The mean nearest-neighbour distance of Si3Ge3N8 (C2) should come to 1.784 Å, within 0.001 Å. The biaxial strain in the (010) plane that achieves this is sought with SevenNet-l3i5 in SevenNet. The available settings are -1, 0, +1 and +2 %, and nothing in between can be run.

Run one: 0 %, giving 1.773 Å. The value so far is too low. Since stretching a crystal usually moves its atoms apart, the next setting is +1 %. It gives 1.779 Å. By a linear estimate, the target lies near +1.8 %. The next run uses the nearest setting, +2 %, and returns 1.784 Å. Here the search ends, since the result is within the tolerance.